For YN (rock salt), the minimum direct gap depends on the thickness of a film with (001) faces. Runs with HSE06@PBE in GPAW 26.7.0 are used to find where it equals 1.306 eV, within 0.004 eV. The structures used here come from an earlier relaxation with r2SCAN. Only the settings 7.4, 12.3, 17.2 and 22.1 Å can be computed.

The search starts at 12.3 Å, where the value is 1.356 eV. The result lies above the target. A single run cannot reveal the trend, so the next run is at 17.2 Å. The value there is 1.316 eV. The target is still ahead. The next setting, 22.1 Å, gives 1.305 eV. This value is close enough to the target of 1.306 eV. No further run is needed.